Solution sheet: elastic constant C11 of crystals that contain chromium

Among 8 crystals that contain chromium, which one has an elastic constant C11 of 258 GPa, within 10 GPa? Calculations with PET-OMat-S in UPET check one candidate at a time.

Each candidate has a known formation energy from earlier calculations. See the table.

```
candidate  structure  formation energy (eV/atom)
Cr3Al2WC2       P3m1                      −0.162
TaCrN2           P-6                      −0.706
Cr2Mo2CN3       P3m1                      −0.409
Ta8Cr         I4/mmm                       0.025
Cr3Ge2         P-6m2                       0.071
MnCr3GaIn       P4mm                       0.106
Cr5W2N7        P-6m2                      −0.465
TaNbCr2N2       P4mm                      −0.735
```

Among crystals that contain chromium, earlier results link formation energy and elastic constant C11. A higher formation energy mostly means a lower elastic constant C11. We pick candidates on that basis.

First candidate: Cr5W2N7. Result: 511 GPa.

This is too high, so we need a higher formation energy. MnCr3GaIn has 0.106 eV/atom. Its result is 244 GPa.

A straight line through the last two results puts the target at a formation energy of about 0.076 eV/atom. Of those left, Cr3Ge2 comes nearest, with 0.071 eV/atom. It gives 212 GPa.

This is further from the target, not closer. So the formation energy is not the only factor. We go on with the search after Cr3Ge2. Since the result falls short of the target, the next candidate should have a lower formation energy. Ta8Cr is chosen (0.025 eV/atom), and 254 GPa is obtained.

Result: Ta8Cr, with 254 GPa. This is close enough to 258 GPa. In total, four runs were made.